For HfMoO5 (C2), the pressure is varied until the lattice parameter a is 12.88 Å within 0.01 Å. Each run is a PBEsol calculation in VASP. Runs are possible only at 0, 2, 4 and 8 GPa.

First run at 2 GPa gives 12.83 Å. Pressure usually shortens the lattice parameters. With the current value too low, that points to 0 GPa, which gives 12.88 Å. Target reached within the tolerance after two runs, so no further runs are needed.